The aim is to find, among 12 point defects in crystals that contain arsenic, a crystal whose change in volume per atom is 2.50 % to within 0.10 %. Each candidate is calculated in turn with PET-MAD-S 1.6 using UPET 0.3.1. The table below lists the distance to the site's neighbours for each candidate, taken from earlier calculations.

| candidate | crystal structure | defect | mean distance to neighbours (Å) |
|---|---|---|---|
| ScAlAs2 | R-3m | Ge-doped, cell of 28 atoms | 2.73 |
| SrPtAs | P6_3/mmc | Ge-doped, cell of 24 atoms | 2.43 |
| Ag3AsS4 | P-43m | Si-doped, cell of 32 atoms | 2.14 |
| BeGeAs2 | R3m | Si-doped, cell of 28 atoms | 2.38 |
| Al2In2Sb3As | Pm | Ga-doped, cell of 32 atoms | 2.62 |
| GaInAsN | R3m | Hg-doped, cell of 28 atoms | 2.44 |
| Li4Zn4AsP3 | P-43m | Al-doped, cell of 24 atoms | 2.76 |
| Ga2AsP | P-4m2 | Te-doped, cell of 32 atoms | 2.67 |
| Mg3Cu2As2Te | P4/mmm | Bi-doped, cell of 32 atoms | 2.81 |
| In2AsN | P3m1 | 12.5% Si | 2.52 |
| NbSiAs | P4/nmm | Bi-doped, cell of 24 atoms | 2.95 |
| Ga2InAs3 | Cm | Te-doped, +0.8% biaxial strain in the (10-10) plane, cell of 24 atoms | 2.72 |

Among point defects in crystals that contain arsenic, earlier results indicate that a larger distance to the site's neighbours usually goes with a larger change in volume per atom. That trend is used to guide the search.

1. Starting with Al-doped Li4Zn4AsP3, the calculation gives 0.43 %.
2. Being too low, this calls for a candidate with a distance to the site's neighbours that is larger. Bi-doped NbSiAs, at 2.95 Å, gives 2.56 %.

Since this meets the target value 2.50 %, the search is finished.